# The surface energy of films with (11-20) faces and a search for a target value

I have 14 films with (11-20) faces to choose from and want one with a surface energy of 0.553 J/m², within 0.060 J/m². The surface energy is calculated with PBEsol in GPAW 26.7.0, candidate by candidate. I start from the mean nearest-neighbour distance of each candidate, known from earlier calculations:

```
candidate       crystal structure    film  mean nearest-neighbour distance (Å)
ZnS(11-20)               wurtzite   7.6 Å                                 2.26
RbLi4La(11-20)             P6/mmm   7.8 Å                                 3.19
TiP(11-20)               P6_3/mmc   5.2 Å                                 2.35
ZnCdTe2(11-20)               P3m1   8.8 Å                                 2.63
SrGe2(11-20)            CdI2 type  10.3 Å                                 2.75
ScInN2(11-20)                P3m1   5.3 Å                                 2.05
Al2O3(11-20)                  R-3   9.6 Å                                 1.82
Al2BiAs(11-20)                R3m   6.4 Å                                 2.53
NbCuO3(11-20)                R-3c   5.1 Å                                 1.86
CdPbSeS(11-20)                R3m   8.1 Å                                 2.65
HgSnN2(11-20)                P3m1   5.3 Å                                 2.04
Al2InP3(11-20)               P3m1   7.9 Å                                 2.37
CdSe(11-20)              wurtzite   8.6 Å                                 2.58
ZrSiC2(11-20)                 R3m   4.9 Å                                 1.93
```

I choose the next candidate using a trend from earlier results: in films with (11-20) faces, a larger mean nearest-neighbour distance mostly comes with a lower surface energy.

The first candidate is Al2InP3(11-20). Its surface energy comes out as 0.831 J/m².

Since the value is too high, I choose a crystal with a larger mean nearest-neighbour distance, namely Al2BiAs(11-20) at 2.53 Å. Its result is 0.561 J/m².

This crystal meets the requirement, so no further candidates need to be checked.